### Pressure needed for a target lattice parameter a in ZrWO5 (I4mm)

At which pressure does ZrWO5 (I4mm) have a lattice parameter a of 5.2897 Å, within 0.0010 Å? To be answered by PET-OMAD-S calculations in UPET. Runs are available only at 0, 1.5, 3, 4.5 and 6 GPa.

The first calculation, at 6 GPa, gives 5.2768 Å. Value so far is too low. Since pressure usually shortens the lattice parameters, the next setting is 3 GPa, which gives 5.2832 Å. Estimate by straight line: 0.0 GPa. Next run at 0 GPa: 5.2987 Å. From a linear fit to the last two runs, target near 1.7 GPa. Closest setting 1.5 GPa gives 5.2898 Å. This is within the tolerance around the target of 5.2897 Å, so the search ends here after four runs.